Tuning the formation energy of Ba3HfTi2O9 (P-3m1) through the share of Ba replaced by Sr

The goal is to find the share of Ba replaced by Sr at which the formation energy of Ba3HfTi2O9 (P-3m1) comes to -3.227 eV/atom, give or take 0.001 eV/atom. The tool for this is PBE, run in VASP. Runs were possible at a fixed set of values, namely 0, 33.3, 66.7 and 100 %.

At 33.3 %, the first calculation yields -3.215 eV/atom. That is too high. A single run does not show which way to go, so a second run follows at 100 %. It gives -3.228 eV/atom. This meets the target closely enough, and the search ends. Interpolation between the runs suggests that 94.9 % would give exactly -3.227 eV/atom.